Target electron affinity of SrO (rock salt): determination of the thickness of a film with (001) faces

At which thickness of a film with (001) faces does the electron affinity of SrO (rock salt) reach 1.15 eV, within 0.01 eV? Calculations with LAK in VASP answer this. Geometries come from a prior relaxation with PBE. Settings other than 7.8, 10.4, 13 and 15.6 Å are not available.

A first run at 13 Å yields 1.12 eV. The value is too low. With only one run, the direction is unknown, so 15.6 Å is tried next and gives 1.10 eV.

The last step moved away from the target, so 7.8 Å, on the other side, comes next: 1.22 eV. The results at 7.8 Å and 13 Å bracket the target. A run at 10.4 Å, between them, gives 1.15 eV. This meets the target within the tolerance, and no further runs are needed.